We look for a crystal among 8 crystals of space group P3m1 that contain hydrogen whose band gap is 0.378 eV, within 0.010 eV. The band gap is calculated with WC, using FLEUR, for one candidate after the other. The crystal structures were relaxed beforehand with PBE, a different method from the one used for these calculations. For every candidate, the mean atomic mass is already known. It is given in the following table.

| candidate | mean atomic mass (u) |
|---|---|
| CaGaSnH | 57 |
| BaGaGeH | 70 |
| GaCdGeH | 64 |
| SrGaSiH | 47 |
| SrGaSnH | 69 |
| CaGaGeH | 46 |
| SrGaGeH | 58 |
| CaGaSiH | 35 |

The choice of candidate is guided by earlier results for crystals of space group P3m1 that contain hydrogen, in which a higher mean atomic mass mostly came with a smaller band gap.

The search starts with SrGaGeH, which gives 0.265 eV. Too low. The next choice is SrGaSiH, with a lower mean atomic mass of 47 u, and it yields 0.373 eV. This crystal is the one we were looking for, so the search ends after two runs.